The question here is which pressure gives PbF2 (fluorite) an elastic constant C12 of 152 GPa, to within 5 GPa. Calculations with PBEsol, run in Quantum ESPRESSO, are used to answer it. Calculations are available only at the following settings: 0, 5, 10, 15 and 20 GPa.

A first calculation at 0 GPa returns 58 GPa. At the outer end of the range, the first run fell short of the target. This leaves one direction open, and the protocol continues with 5 GPa. The value obtained there is 83 GPa.

A straight line through the last two runs reaches the target at about 18.8 GPa. The nearest available setting is 20 GPa, which gives 151 GPa. The result lies close enough to the target of 152 GPa, and the search stops after three runs.